This workflow looks for the biaxial strain in the (001) plane that brings the band gap of ScTaO4 (Cmc2_1) to 3.02 eV, with a tolerance of 0.02 eV. The calculations use PBE in CP2K 2026.2. Before these calculations, the structures had been relaxed with a different method, PBEsol. Only the settings 0, +1, +2 and +3 % can be computed.

The search starts at 0 %, where the result is 3.50 eV. Because the first run was made at an extreme setting and came out too high, every remaining choice lies on one side of it. The workflow therefore moves to +2 %, and this run returns 3.14 eV. A straight line through the last two runs reaches the target at about +2.7 %. The nearest available setting is +3 %, which gives 3.02 eV. This result is within the tolerance, so the search ends here.